**Finding the pressure that gives ZrO2 (fluorite) a chosen volume per atom**

For ZrO2 (fluorite), the question is which pressure brings the volume per atom to 10.95 Å³ within 0.01 Å³. Calculations with r2SCAN in the unnamed plane-wave code were used to find out. The calculations were limited to the settings -2, -1, 0, 0.9, 2.1, 4.5, 9, 10, 15, 22.5 and 30 GPa. Any answer therefore refers to one of these values rather than to a point in between.

At 0 GPa, the first calculation gives 10.98 Å³. It is known that pressure lowers the volume per atom. As the result up to this point was too high, this pointed towards 4.5 GPa, which gave 10.80 Å³. A straight line through the last two runs reaches the target at about 0.75 GPa. The nearest available setting is 0.9 GPa, which gives 10.95 Å³. Since this is within the tolerance, the search stopped at this point, having taken three runs.